Among 10 crystals of space group Cmmm, the workflow seeks one with a Fermi velocity within 0.1 ×10⁵ m/s of 6.9 ×10⁵ m/s, calculating the Fermi velocity with PBEsol in Quantum ESPRESSO 7.5 for one candidate at a time. Earlier calculations give the mean nearest-neighbour distance of each candidate:

```json
[
  {"candidate": "Cu3Ir", "mean nearest-neighbour distance (Å)": 2.4693},
  {"candidate": "CoRu", "mean nearest-neighbour distance (Å)": 2.5123},
  {"candidate": "RhRu", "mean nearest-neighbour distance (Å)": 2.6273},
  {"candidate": "TaMo", "mean nearest-neighbour distance (Å)": 2.7336},
  {"candidate": "TaAl3", "mean nearest-neighbour distance (Å)": 2.7287},
  {"candidate": "Fe2CoPt", "mean nearest-neighbour distance (Å)": 2.5781},
  {"candidate": "AlMo", "mean nearest-neighbour distance (Å)": 2.6770},
  {"candidate": "TiAl2W", "mean nearest-neighbour distance (Å)": 2.7290},
  {"candidate": "Nb2WMo", "mean nearest-neighbour distance (Å)": 2.7589},
  {"candidate": "IrRu", "mean nearest-neighbour distance (Å)": 2.6602}
]
```

Among crystals of space group Cmmm, earlier results show that a larger mean nearest-neighbour distance mostly goes with a higher Fermi velocity. This guides the choice of candidates.

1. Starting with CoRu, the result is 3.3 ×10⁵ m/s.
2. Next, with a larger mean nearest-neighbour distance: Nb2WMo (2.7589 Å), giving 7.0 ×10⁵ m/s.

This crystal is the one sought, and the search ends.